The band gap of crystals that contain oxygen: looking for a match

Here, 10 crystals that contain oxygen are candidates for a band gap of 5.646 eV, with a tolerance of 0.100 eV. Their band gaps are calculated singly with RS-DDH, run in the unnamed code, until one fits. All structures entered the calculations already relaxed, the relaxation having been done with r2SCAN. As a guide, the following table gives the mean atomic mass of each crystal, already known.

```
candidate                  mean atomic mass (u)
Mg2GeSnO6 (C2/m)                          33.59
TaInO4 (P2/c)                             59.96
InCuO2 (R-3m)                             52.59
MgO2 (Pa-3)                               18.77
BaSnO3 (cubic perovskite)                 60.81
MgGeO3 (Cmcm)                             28.99
SrCaTi2O6 (R3)                            31.94
TaNbIn2O8 (P2)                            52.62
MgSnO3 (Cmcm)                             38.20
YCuO2 (R-3m)                              46.11
```

Among crystals that contain oxygen, previous calculations indicate that a higher mean atomic mass usually goes with a smaller band gap. This trend informs which candidate to examine next.

The first calculation, for Mg2GeSnO6, yields 5.080 eV. The last result lies below the target, which points to a crystal with a lower mean atomic mass. MgGeO3, at 28.99 u, produces 5.686 eV. With this value close to 5.646 eV, the search has found its crystal after two runs.